The minimum direct gap of BaSrTi2O6 (P4/mmm) depends on the strain along [110] under uniaxial stress. We look for the strain along [110] under uniaxial stress that gives 1.99 eV, within 0.01 eV. For this we run PBEsol calculations in Quantum ESPRESSO. The runs are limited to -2.4, -1.6, -0.8 and 0 %.

A first run at -1.6 % gives 1.95 eV. The value falls short of the target. A second run is needed to see the trend. At -0.8 % we get 2.00 eV. The tolerance is met. The search took two runs in total.